Calculations with PBE in Quantum ESPRESSO are used to determine the biaxial strain in the (0001) plane at which MnCoP (P-62m) attains a mean nearest-neighbour distance of 2.287 Å, to within 0.004 Å. At our disposal are runs at the settings -1.2, 0, +1.2 and +2.4 % and at no others, and it is within this set that the answer has to be found.

At 0 %, the starting point, the result is 2.275 Å.
It is known that stretching a crystal usually moves its atoms apart. With the current value too low, this fixes the side on which the search must continue, and the run with +1.2 % returned 2.295 Å.
The search therefore stops here. The target value 2.287 Å lies between the results for the adjacent settings 0 % and +1.2 %, but both miss it by more than the tolerance allows. The better of the two is +1.2 %, with 2.295 Å, while a straight line through both results meets the target at approximately +0.7 %.